Finding the biaxial strain in the (0001) plane that gives SrZn2Sb2 (P-3m1) a target volume per atom

Using the unnamed code at the r2SCAN level, we searched for the biaxial strain in the (0001) plane giving SrZn2Sb2 (P-3m1) a volume per atom of 28.550 Å³, within 0.100 Å³. The settings open to us are limited to 0, +1.5, +3 and +4.5 %.

Starting at +4.5 %, we obtain 28.796 Å³.

The current value is too high. As stretching a crystal usually gives it more volume, +3 % is the sensible next step, and it gives 28.283 Å³. The search ends without a match. The results for +3 % and +4.5 %, which are neighbours, bracket 28.550 Å³, yet both fall outside the tolerance. +4.5 % comes closest with 28.796 Å³. Linear interpolation puts the target at about +3.8 %.